Finding the strain along [001] under uniaxial stress that gives Ca2Mg4Bi3As (Cm) a wanted volume per atom

We want the volume per atom of Ca2Mg4Bi3As (Cm) to be 29.18 Å³, within 0.03 Å³, and vary the strain along [001] under uniaxial stress to get there. The calculations use MACE-MPA-0 in MACE. The available settings are -2.4, -1.2, 0, +1.2 and +2.4 %. Runs at other values are not possible.

We start at 0 % and obtain 28.87 Å³. Current value: too low. Because stretching a crystal usually gives it more volume, the search moves toward +2.4 %. Result: 29.19 Å³. That is close enough to the target 29.18 Å³, and the search ends after two runs.